**Finding the biaxial strain in the (001) plane that gives SiSn (C2/c) a chosen band gap**

We want the biaxial strain in the (001) plane at which SiSn (C2/c) has a band gap of 0.243 eV, with a tolerance of 0.004 eV. Each run is a PBE calculation in VASP 6.6.1. Only the following settings can be used in a run: -1, -0.5, 0 and +0.5 %.

We start at 0 %. The result is 0.194 eV. The result is too low, and one point does not give a direction. A second run at -1 % gives 0.244 eV. This is within the tolerance, so the search ends. If we interpolate between the runs, the setting for exactly 0.243 eV is about -0.980 %.